**The mean nearest-neighbour distance of crystals of the Cu3Au type and the choice of a suitable crystal**

Among 11 crystals of the Cu3Au type, one is sought whose mean nearest-neighbour distance equals 2.609 Å within 0.009 Å. The candidates are calculated one after the other with MEAM in LAMMPS 22 Jul 2025.

The mean atomic mass is known for every candidate and is given in the following table.

| candidate | mean atomic mass (u) |
|---|---|
| Fe3Pt | 90.65 |
| Fe3Pd | 68.49 |
| CuPd3 | 95.70 |
| MnCo3 | 57.93 |
| AlNi3 | 50.77 |
| CoPt3 | 161.04 |
| Fe3Ni | 56.56 |
| VPt3 | 159.05 |
| FeNi3 | 57.98 |
| Cu3Pt | 96.43 |
| NiPt3 | 160.98 |

Since earlier results for crystals of the Cu3Au type show that a higher mean atomic mass mostly accompanies a larger mean nearest-neighbour distance, this relation serves as a guide in choosing among the candidates.

Starting with CoPt3, the calculated mean nearest-neighbour distance is 2.727 Å. Since the value is too high, a candidate with a lower mean atomic mass is chosen, namely Cu3Pt (96.43 u). The calculation gives 2.620 Å. A straight line through the last two results puts the target at a mean atomic mass of about 89.79 u. Of the crystals left, Fe3Pt comes nearest, with 90.65 u. It gives 2.613 Å. This crystal therefore satisfies the condition, and the search ends after three runs.